Choosing strain along a shortest lattice vector under uniaxial stress to set the effective electron mass of Mo2SeS3 (single layer)

The aim is to find the strain along a shortest lattice vector under uniaxial stress at which Mo2SeS3 (single layer) has an effective electron mass of 0.496 mₑ, to within 0.007 mₑ. I use PBE in GPAW. Available settings: -2.4, -1.2, 0, +1.2 and +2.4 %. Calculations at other settings are not possible.

Starting at +2.4 %, I get 0.460 mₑ. My first run used the setting at one end of the range, and its result came out too low. That leaves only settings on one side, so I ran 0 % next, which gives 0.497 mₑ.

0 % gives 0.497 mₑ, which is close enough to 0.496 mₑ. That completes the search in two runs. I estimate by interpolation that exactly 0.496 mₑ corresponds to about +0.06 %.